Candidates among films with (11-20) faces for a specified surface energy

The aim is to find, among 10 films with (11-20) faces, a crystal with a surface energy of 1.3 J/m², to within 0.1 J/m². Each candidate is calculated in turn with PET-OMat-S in UPET 0.3.1.

Earlier calculations supply the following mean nearest-neighbour distances for the candidates.

| candidate | crystal structure | film | mean nearest-neighbour distance (Å) |
|---|---|---|---|
| ScGaN2(11-20) | P3m1 | 10.2 Å | 1.9637 |
| In5Sb3As2(11-20) | R3m | 9.0 Å | 2.7627 |
| Si3C(11-20) | P3m1 | 8.4 Å | 1.9977 |
| GaInN2(11-20) | P3m1 | 8.4 Å | 1.9780 |
| Ga3As2P(11-20) | P3m1 | 7.9 Å | 2.4151 |
| TaB2(11-20) | P6/mmm | 4.6 Å | 1.9712 |
| Al5As4P(11-20) | R3m | 6.0 Å | 2.4270 |
| GaInAsP(11-20) | P3m1 | 8.1 Å | 2.4388 |
| Ga5As3P2(11-20) | R3m | 4.0 Å | 2.3675 |
| Ni2Pd(11-20) | P-3m1 | 3.9 Å | 2.4140 |

I rely on a trend from earlier results for films with (11-20) faces: those whose mean nearest-neighbour distance is larger mostly have a surface energy that is lower. My first run is for Al5As4P(11-20). The surface energy is 0.8 J/m². Too low. I pick Ga5As3P2(11-20), with a smaller mean nearest-neighbour distance of 2.3675 Å, and get 0.5 J/m². The result of Ga5As3P2(11-20) moved away from the target, against the rule of thumb, so the mean nearest-neighbour distance is not all that counts. Since the value falls short, I move to a smaller mean nearest-neighbour distance and choose Si3C(11-20) (1.9977 Å). The result is 0.7 J/m². That is too low, so I turn to a crystal with a smaller mean nearest-neighbour distance: ScGaN2(11-20), at 1.9637 Å. It gives 1.3 J/m². It matches the target of 1.3 J/m², and I stop after four runs.